# Reaching a chosen volume per atom in YTaGa3Ag3 (P-4m2) by adjusting biaxial strain in the (110) plane

For YTaGa3Ag3 (P-4m2), we search for the biaxial strain in the (110) plane that yields a volume per atom of 18.593 Å³, allowing a deviation of 0.010 Å³. Each trial is a calculation with r2SCAN in VASP. The settings available for the runs are limited to 0, +0.5, +1 and +1.5 %.

Starting at 0 %, we obtain 18.402 Å³. The result up to this point is too low. It is known that stretching a crystal usually gives it more volume, so the setting has to be shifted accordingly, and with +0.5 % the calculation gives 18.497 Å³. A straight line through the last two runs reaches the target at about +1.01 %. The nearest available setting is +1 %, and there the result is 18.596 Å³. The result is close enough to the target value of 18.593 Å³ to fall within the tolerance, and the search is complete after three runs.

All of the calculations mentioned above appear in the table below, listed in the order in which they were run.

<table>
<tr><th>strain (%)</th><th>volume per atom (Å³)</th></tr>
<tr><td>0</td><td>18.402</td></tr>
<tr><td>0.5</td><td>18.497</td></tr>
<tr><td>1</td><td>18.596</td></tr>
</table>